## Finding the biaxial strain in the (0001) plane that gives Li2NbBiO6 (R-3) the wanted minimum direct gap

The aim here is to find the biaxial strain in the (0001) plane at which Li2NbBiO6 (R-3) has a minimum direct gap of 1.070 eV, within 0.020 eV. The calculations use PBEsol in VASP. For the structures, we relied on a prior relaxation with PBE. Keep in mind that results exist only at 0, +1.5, +3 and +4.5 %.

At +3 %, the first result is 1.283 eV. This is too high. A single run can't tell us which way to move, so the next run is at +1.5 %, giving 1.385 eV. Wrong direction. A run on the other side, at +4.5 %, comes out at 1.079 eV. That result is within the tolerance, which ends the search.